## Locating a required volume per atom among crystals that contain sulfur

Exercise: which of 14 crystals that contain sulfur has a volume per atom of 31.085 Å³, within 0.400 Å³? The volume per atom is calculated with Stillinger-Weber in LAMMPS, one candidate at a time.

The mean atomic mass of each candidate is already known:

```
candidate            mean atomic mass (u)
Cd4TeS3 (Amm2)                      84.18
Zn3HgSe2S2 (Pmm2)                   77.35
Zn4TeSe2S (I-42m)                   72.39
Hg4TeSe2S (Amm2)                   140.00
ZnCd3Se2S2 (R3m)                    78.08
Cd2Hg2Te3S (Pm)                    130.11
ZnCd2Se2S (I-4m2)                   80.03
Zn5Cd2SeS6 (R3m)                    58.79
Cd2Hg2Te2SeS (Pmm2)                124.03
Zn8Cd2TeSeS8 (Pm)                   60.55
ZnCd2S3 (Cmc2_1)                    64.40
Zn6TeS5 (P3m1)                      56.68
Zn3HgTe2SeS (Cm)                    95.37
Cd8Te5S3 (P3m1)                    102.09
```

Use the trend found earlier for crystals that contain sulfur: a higher mean atomic mass mostly means a larger volume per atom.

1. First, Cd8Te5S3. Its volume per atom comes out as 30.321 Å³.
2. The result is below the target, so we move to a higher mean atomic mass and take Cd2Hg2Te2SeS, at 124.03 u. Result: 29.924 Å³.
3. The result for Cd2Hg2Te2SeS moved away from the target, against the rule of thumb, so mean atomic mass is not all that counts. The search goes on. To bring the value up, we choose a higher mean atomic mass. Cd2Hg2Te3S has 130.11 u and gives 31.350 Å³.

This crystal meets the tolerance and ends the search.